Screening films with (010) faces that contain germanium for a wanted work function

We are looking among 13 films with (010) faces that contain germanium for one with a work function of 3.74 eV, to within 0.03 eV. Each candidate is calculated separately with PBEsol in VASP. The table below lists the mean nearest-neighbour distance of each candidate, taken from earlier calculations.

```
candidate,crystal structure,film,mean nearest-neighbour distance (Å)
Cu2GeSe3(010),Cc,5.9 Å,2.38
CoNiGe2(010),Pmn2_1,15.8 Å,2.33
Si3GeC2(010),Cc,10.1 Å,1.95
TiSiGe(010),Fdd2,6.5 Å,2.59
NiPdGe2(010),P2_1/m,7.0 Å,2.35
Ti2SiGe(010),C2/m,7.3 Å,2.61
W3Si5Ge(010),Cm,9.1 Å,2.53
Ti2Ni2SiGe(010),P2_1/m,3.7 Å,2.35
Ta2Si3Ge(010),Amm2,7.0 Å,2.64
GdYGe2(010),Amm2,4.3 Å,2.73
HfTiSiGe(010),P2_1/m,5.5 Å,2.52
PdIrGe2(010),Pmc2_1,6.2 Å,2.44
GeSnSb2Te5(010),Cm,9.1 Å,2.86
```

For films with (010) faces that contain germanium, earlier results show a work function that is mostly smaller where the mean nearest-neighbour distance is larger. We let this guide which candidate to try.

1. We start with PdIrGe2(010), which gives 4.46 eV.
2. That is too high, so next we take a crystal with a larger mean nearest-neighbour distance: GdYGe2(010), whose mean nearest-neighbour distance is 2.73 Å. It gives 3.75 eV.

This is close enough to the target of 3.74 eV, and the search ends with this crystal after two runs.